Runs with PET-OMAD-S in UPET are used to find the pressure at which GaCu2Ir (Heusler) reaches a density of 13.68 g/cm³. A deviation of up to 0.05 g/cm³ is accepted. We can run at 0, 5, 10, 15 and 20 GPa. No other settings are possible.

A run at 0 GPa comes first. It gives 12.69 g/cm³. The value so far is too low. We know that pressure raises the density. This points to 5 GPa as the next setting. It gives 13.01 g/cm³. A straight line through the last two runs reaches the target at about 15.5 GPa. The nearest available setting is 15 GPa. It gives 13.57 g/cm³. Not far enough yet. Continuing in the same direction to 20 GPa gives 13.82 g/cm³. The search ends without a match. Settings 15 GPa and 20 GPa are neighbours, and 13.68 g/cm³ falls between their results. Neither lies within the tolerance. Closest is 15 GPa, which gives 13.57 g/cm³. Interpolating between the two results gives about 17.2 GPa.